### Adjusting shear strain between [0001] and [11-20] to reach a target band gap for SiO2 (P3_221)

I want the shear strain between [0001] and [11-20] that brings the band gap of SiO2 (P3_221) to 5.675 eV, within 0.005 eV, and I find it through PBEsol calculations in Quantum ESPRESSO 7.5. Calculations can be run at 0, +1.5, +3 and +4.5 %, but not at values in between or beyond these.

Starting at +4.5 %, I get 5.620 eV. Because the first run, at the end of the range, gave a value that was too low, I could only move in one direction. I chose +1.5 % and obtained 5.716 eV. From the last two runs, a linear estimate gives roughly +2.8 %. I use +3 %, as close as the settings allow, and get 5.673 eV. This result is close enough to the target of 5.675 eV, and I end the search after three runs.

The following table gives the complete sequence of runs, in the order I ran them.

```
strain (%)  band gap (eV)
4.5                 5.620
1.5                 5.716
3                   5.673
```